This memo reports a search among 10 crystals that contain oxygen for one with a band gap of 1.857 eV, to within 0.100 eV. Candidates are calculated one after another with PBEsol+D3(BJ) using GPAW. Structures used here had been relaxed beforehand with PBEsol. The mean atomic mass of every candidate is already known and is listed below.

```
candidate  structure  mean atomic mass (u)
KNO3             R3m                    20
AlGaO3           R3c                    29
KNO2            Imm2                    21
InCuO2          R-3m                    53
SiGeO4       P-42_1m                    27
ZnCdO2          P3m1                    52
SiGeSn2O8       Cmm2                    39
Li2PbO3       Cmc2_1                    45
In2O           Pn-3m                    82
Ag2O           Pn-3m                    77
```

As earlier results for crystals that contain oxygen show, a higher mean atomic mass usually means a smaller band gap. Candidates are chosen with this in mind.

InCuO2 was calculated first and gives 0.367 eV.

The value is below target. A lower mean atomic mass should help, so AlGaO3 (mean atomic mass 29 u) was run next and gives 3.904 eV.

A straight line through the last two results puts the target at a mean atomic mass of about 43 u. Of the remaining candidates, Li2PbO3 comes nearest (45 u), and it gives 1.121 eV.

From the last two results, a linear estimate calls for a mean atomic mass of roughly 41 u. Next is SiGeSn2O8, with 39 u, returning 1.441 eV.

After four runs, the search ends without a candidate. The guiding rule and the data collected place the required mean atomic mass between 29 u and 39 u, and no remaining untried candidate lies there. Closest result: SiGeSn2O8, with 1.441 eV.